At which strain along [001] under uniaxial stress does HfSeS (P2_1/m) have a band gap of 0.555 eV? A deviation of up to 0.005 eV is accepted. The search uses PBE+D3(BJ) calculations run in GPAW 26.7.0. Only the settings -1.6, -0.8, 0, +0.8 and +1.6 % are available for runs.

At 0 %, the first run gives 0.522 eV. The value falls short of the target. One result does not fix the direction. A second run at +0.8 % yields 0.546 eV. The last step went the right way but not far enough. The next run is at +1.6 %, further on. It gives 0.570 eV. Between +0.8 % and +1.6 % there is no further setting. Their results enclose the target of 0.555 eV. Each result is outside the tolerance. The nearest is +0.8 %. It gives 0.546 eV. The target would be reached at about +1.10 % on a straight line.